Search over share of Mo replaced by Re for a wanted mean nearest-neighbour distance of Mo2SbS2 (P2_1/m)

What share of Mo replaced by Re brings the mean nearest-neighbour distance of Mo2SbS2 (P2_1/m) to 2.464 Å, within 0.002 Å? This was settled by calculations with MACE-MPA-0, using MACE. Calculations are restricted to the settings 0, 25, 50, 75 and 100 %, and no others can be run.

At 50 %, the first run gave 2.456 Å.

Too low a value was obtained, and one run does not show which way to go. A second run at 0 % gave 2.472 Å.

A straight line through the last two results gives about 25 % for the target. The nearest available setting is 25 %, which gave 2.464 Å.

This lies within the tolerance, and the search was stopped after three runs.